# Which of the crystals that contain molybdenum has the wanted minimum direct gap

Target: a minimum direct gap of 1.40 eV, within 0.03 eV. Candidates: 15 crystals that contain molybdenum. Each is calculated in turn with GLLB-SC in GPAW 26.7.0. All geometries come from an earlier relaxation with PBE+D3(BJ). Known mean atomic mass of the candidates:

| candidate | structure | mean atomic mass (u) |
|---|---|---|
| Mo2Se3S | Pmn2_1 | 77 |
| MoTeSe | P6_3mc | 101 |
| Mo3SeS5 | Cm | 59 |
| WMoTeSe3 | Pmc2_1 | 107 |
| W3MoTe2Se6 | P3m1 | 115 |
| Mo4TeSeS6 | Pm | 65 |
| WMo2Se2S4 | Cm | 74 |
| W3MoS8 | R3m | 75 |
| WMoSe4 | Pmmn | 99 |
| WMoS4 | Pmmn | 68 |
| WMo3S8 | Pmm2 | 61 |
| W2Mo2Te3Se5 | P3m1 | 111 |
| WMoTe4 | C2/m | 132 |
| Mo4Te3S5 | Cm | 77 |
| Mo3Se5S | Cm | 79 |

Earlier results for crystals that contain molybdenum suggest that a higher mean atomic mass usually comes with a smaller minimum direct gap. The search uses this. First: MoTeSe. Result: 1.56 eV. Above the target. W3MoTe2Se6 has a higher mean atomic mass, 115 u, and gives 1.39 eV. A match. Search finished after two runs.